Among 14 crystals of space group P-6m2 that contain nitrogen, we seek one with a volume per atom of 12.369 Å³, allowing a deviation of 0.200 Å³. Each candidate is calculated separately with PET-OMAD-S+D3(BJ), using UPET 0.3.1.

The table below gives the mean atomic mass of each candidate, which was already known before the search began.

| candidate | mean atomic mass (u) |
|---|---|
| AlB7N8 | 13 |
| Al2GaInN4 | 37 |
| Sc5AlN6 | 28 |
| Be2GaN2Cl | 25 |
| GaBAsN | 42 |
| B2PN | 17 |
| AlBPN | 21 |
| AlGa3B4P4N4 | 29 |
| AlGa3B4Sb4N4 | 51 |
| AlB5N6 | 14 |
| YBe2N2Cl | 28 |
| AlGa3B4As4N4 | 40 |
| AlBAsN | 32 |
| InAlN2 | 42 |

For crystals of space group P-6m2 that contain nitrogen, earlier results show that the mean atomic mass and the volume per atom mostly rise together, with a higher mean atomic mass usually meaning a larger volume per atom. This pattern guided which candidates were tried.

For AlB5N6, the first crystal tried, the result is 10.116 Å³. Since the value lies below the target, the search moves to a higher mean atomic mass and takes Be2GaN2Cl (25 u), which yields 9.636 Å³. The result for Be2GaN2Cl moved away from the target, against the rule of thumb, which shows that the mean atomic mass is not all that matters. The search continues from here. Being below the target, this calls for a higher mean atomic mass. The next candidate is therefore AlGa3B4As4N4, whose mean atomic mass of 40 u leads to 15.015 Å³. A linear estimate from the last two results suggests a mean atomic mass of about 33 u. Among the crystals not yet calculated, AlBAsN is the closest, at 32 u, and its result is 14.733 Å³. Since the value lies above the target, the search moves to a lower mean atomic mass and takes Sc5AlN6 (28 u), which yields 12.369 Å³. With this the search ended, since this crystal meets the target of 12.369 Å³, after five runs in total.